**Bulk modulus as a selection criterion for crystals that contain aluminium**

Problem: from 11 crystals that contain aluminium, find a crystal with a bulk modulus of 196 GPa (tolerance 6 GPa). The bulk modulus is computed with PBE in VASP for one candidate at a time.

The formation energy of each candidate is known from earlier calculations and is listed below.

```
candidate,structure,formation energy (eV/atom)
AlBAs2,P3m1,0.0009
Al3InAs3P,Pmm2,-0.4361
AlNi,CsCl type,-0.6639
Al3AsP2,Pmm2,-0.5766
TaAl,R-3m,-0.0737
AlBN2,P3m1,-0.9341
YSc2AlN4,R3m,-1.5747
AlInBi2,P3m1,0.0611
AlIn3Sb2P2,Amm2,-0.1625
Sc4AlInN6,Cmmm,-1.3281
Al2GaIn2P5,Cm,-0.4145
```

For crystals that contain aluminium, earlier results suggest that a higher formation energy usually comes with a lower bulk modulus, so the choice follows that trend.

The calculation for Al3InAs3P, the first candidate, gives a bulk modulus of 66 GPa. The value is too low. Moving to a lower formation energy, we calculate YSc2AlN4, whose formation energy is -1.5747 eV/atom, and obtain 193 GPa. The search ends here after two runs: this crystal meets the target.